For SrAl2 (cubic Laves), we look for the share of Sr replaced by Ba that gives a lattice parameter a of 8.2621 Å within 0.0030 Å, using PBE+D3 calculations in CP2K. We restrict the calculations to the settings 0, 6.25, 12.5 and 25 %, since the setup admits no others.

The first run, at 0 %, gives 8.2033 Å. With the first setting at the edge of the range and its value too low, the search has only one direction to go. It proceeds to 12.5 %, which gives 8.2354 Å. Drawing a straight line through the last two results, we expect the target at about 22.9 %. The run at 25 %, the nearest setting, yields 8.2618 Å. That meets the tolerance, so no further run is needed.